## Finding the biaxial strain in the (111) plane that gives AlPt3 (Cu3Au type) the wanted density

The task here is to find the biaxial strain in the (111) plane at which AlPt3 (Cu3Au type) has a density of 17.07 g/cm³, allowing 0.04 g/cm³ either way. The calculations use optB88-vdW in VASP. For this question, I am limited to -2, -1, 0, +1 and +2 %.

The first run, at -2 %, gives 17.19 g/cm³. My result is too high at this point. Since stretching a crystal usually lowers its density, the next setting should be 0 %. It gives 16.79 g/cm³.

If I draw a straight line through the last two results, it meets the target near -1.4 %. I run the closest available setting, -1 %, and obtain 16.99 g/cm³. Between the neighbouring settings -2 % and -1 % the result passes 17.07 g/cm³, but neither of them comes within the tolerance. Of the two, -1 % is closer, giving 16.99 g/cm³. If I draw a straight line between them, it meets the target at roughly -1.4 %.